Adjusting the band gap of LuYO3 (Pnma) by varying the biaxial strain in the (100) plane

Our question concerns LuYO3 (Pnma): for which biaxial strain in the (100) plane is its band gap equal to 6.35 eV, within a tolerance of 0.03 eV? We answer it by calculation, using VASP with PBE0. The crystal structures used here had previously been relaxed with r2SCAN. The available settings are limited to -1.5, 0, +1.5 and +3 %, and the answer must be sought among these.

We begin at 0 % and obtain 6.82 eV. The value is above the target, but one run alone does not show which way to move. A second run at +3 % yields 6.36 eV. With this result the target is met within the tolerance. In total the search required two runs.